Matching a target formation energy within crystals that contain tantalum

I search 11 crystals that contain tantalum for a formation energy of -0.588 eV/atom, within 0.070 eV/atom, calculating each candidate in turn with rev-vdW-DF2 in Quantum ESPRESSO 7.5. For every candidate, the mean atomic mass is known in advance and given below.

| candidate | mean atomic mass (u) |
|---|---|
| TaSnPbC (R3m) | 130 |
| TaNbTe4 (P-6m2) | 131 |
| Ta4MoN4Cl4 (P3m1) | 78 |
| TiTaTe3Se (P3m1) | 115 |
| TaWMo2S8 (Imm2) | 68 |
| TaNbS4 (C2/m) | 67 |
| Ta4PI (P4mm) | 147 |
| TaSn2S6 (P-3m1) | 68 |
| Ta2W2Te7S (Cm) | 138 |
| TaGeSnC (P3m1) | 96 |
| TaNb3S8 (R3m) | 60 |

For crystals that contain tantalum, earlier results link a higher mean atomic mass to a higher formation energy in most cases. I pick candidates with this in mind.

For Ta4PI, the first candidate, the formation energy comes out as -0.223 eV/atom.

The result is above the target. Next is TaSnPbC, with a lower mean atomic mass of 130 u, which gives 0.473 eV/atom.

With TaSnPbC the result went the wrong way, which shows that the mean atomic mass is not the only factor. I carry on. A lower mean atomic mass should lower the result, so we calculate TaWMo2S8, with 68 u, and find -1.053 eV/atom.

Too low, so I move to a higher mean atomic mass and pick TaGeSnC (96 u). The result is 0.591 eV/atom.

The straight line through the last two results crosses the target at a mean atomic mass near 76 u. The nearest candidate still open is Ta4MoN4Cl4, with 78 u, and its result is -0.619 eV/atom.

This is the crystal I was looking for, so the search ends here.